We run GPAW with PBEsol on HfAu2 (I4/mmm) and change the pressure until the lattice parameter a lands on 3.516 Å, within 0.003 Å. We can only run calculations at 0, 2, 4 and 8 GPa, so those are the settings we have to work with.

We begin with 8 GPa, which gives 3.478 Å. Right now we are too low. Here the physics helps: pressure usually shortens the lattice parameters. That points us to 4 GPa, which gives 3.504 Å. If we draw a straight line through the last two points, it reaches the target near 2.2 GPa. We run the closest available setting, 2 GPa, and get 3.518 Å. We now hit 3.516 Å within the tolerance, which finishes the search after three runs.

This table collects the runs described above, in the order we did them.

```
pressure (GPa)  a (Å)
8               3.478
4               3.504
2               3.518
```